**Worked example: searching crystals of space group Pm-3m for a target entropy at 298 K**

Let us find, among 12 crystals of space group Pm-3m, one whose entropy at 298 K is 38 J/(K·mol of atoms) within 1 J/(K·mol of atoms). We calculate the candidates one by one with PET-OMAD-S in UPET.

Earlier calculations give the volume per atom for each candidate, as listed here.

| candidate | volume per atom (Å³) |
|---|---|
| Sr3CaF8 | 15.231 |
| Ti3NbH8 | 7.162 |
| Hf3TiC4 | 11.744 |
| YSc3Sb4 | 25.631 |
| La4P3S | 26.386 |
| Li8Te3S | 20.380 |
| RbK3F4 | 19.686 |
| Sr3BiN | 27.633 |
| Sc3TlB | 19.816 |
| LaRh3B | 15.219 |
| RbK3Br4 | 36.531 |
| RbK3Cl4 | 31.714 |

This trend holds for crystals of space group Pm-3m in earlier results: a larger volume per atom mostly comes with a higher entropy at 298 K. It helps us decide which candidate to try.

1. The first candidate is RbK3Br4. Its entropy at 298 K comes out as 51 J/(K·mol of atoms).
2. Since the result exceeds the target, the next candidate has a smaller volume per atom. This is YSc3Sb4 (25.631 Å³), which gives 37 J/(K·mol of atoms).

This crystal fits the target, and the search is done.